This search uses LDA in VASP 6.6.1 to find the share of S replaced by Te at which CdS (zinc blende) reaches a volume per atom of 28.01 Å³ within 0.50 Å³. Runs were not possible at arbitrary settings. We could use 0, 25, 50, 75 and 100 % and no others.

At 75 %, the starting point, the calculation yields 30.66 Å³. The value is above the target. With only one point we cannot yet say in which direction to move, so we try 25 % next and get 26.14 Å³. The last two runs define a straight line, and it meets the target at about 46 %. Since 50 % is the nearest setting we can use, we run there and find 28.33 Å³. This meets the target within the tolerance, and the search stops here. All together, three runs were made.